**Finding the biaxial strain in its plane at which Bi5SbTe8Se (single layer) reaches a target band gap**

This search varies the biaxial strain in its plane for Bi5SbTe8Se (single layer) until its band gap comes within 0.020 eV of 1.156 eV. Each run uses r2SCAN in VASP. Runs are possible only at -2, -1, 0, +1 and +2 %.

Starting at 0 %, the calculation returns 0.975 eV. The value lies below the target, and a single point gives no direction. We therefore try -1 % and get 1.074 eV. The linear estimate from the last two runs is about -1.8 %. We run at -2 %, the closest available setting, and get 1.150 eV. This lies within the tolerance, so the search ends after three runs.